# SrPbBr4 (P4/nmm): pressure needed for a given density

Looking for the pressure that gives SrPbBr4 (P4/nmm) a density of 6.6 g/cm³ (within 0.1 g/cm³). Using rev-vdW-DF2 in CP2K 2026.2. The available settings are 0, 2, 4 and 8 GPa. Nothing in between can be run.

First run at 0 GPa: 5.3 g/cm³. So far the value is too low. We know that pressure raises the density. That points to 4 GPa, which gives 6.0 g/cm³.

A line through the last two points hits the target near 7.4 GPa. Closest option is 8 GPa. Got 6.6 g/cm³. The result is within the tolerance. The search is finished after three runs.